This part of the report searches 10 crystals that contain germanium for one with a band gap of 1.11 eV, within 0.05 eV, and the band gap of each candidate is calculated in turn with PBE+D3(BJ) in CP2K 2026.2. The following table summarises the mean nearest-neighbour distance of each candidate as known from earlier calculations.

```
candidate   structure  mean nearest-neighbour distance (Å)
GeSn2Se6         C2/m                                2.653
GeSn              R3m                                2.640
Ba3Ge        P6_3/mcm                                3.270
GeSnPbC           R3m                                2.366
SiGeN2            R3m                                1.818
La5Ge3       P6_3/mcm                                3.140
GeSnO4          I-4m2                                1.948
SiGeSn2O8        Imm2                                1.875
SiGeSn2O8          Pm                                1.911
MgCdGe2As4        I-4                                2.499
```

The choice of candidates was guided by earlier results for crystals that contain germanium, which show that those with a larger mean nearest-neighbour distance mostly have a smaller band gap.

1. The search begins with GeSnPbC, for which the calculation gives 0.00 eV.
2. The value is below the target, so the search moves to a candidate with a smaller mean nearest-neighbour distance. This is SiGeN2, whose mean nearest-neighbour distance is 1.818 Å, and it gives 1.75 eV.
3. A straight line through the last two results puts the target at a mean nearest-neighbour distance of about 2.018 Å. Of the remaining candidates, GeSnO4 comes closest with 1.948 Å, and it gives 0.78 eV.
4. From a linear estimate based on the last two results, the target lies at a mean nearest-neighbour distance of about 1.904 Å. I therefore chose SiGeSn2O8 (Pm), the nearest remaining candidate with 1.911 Å, which gives 1.10 eV.

This is close enough to the target of 1.11 eV, so this crystal is the one that was sought, found after four runs.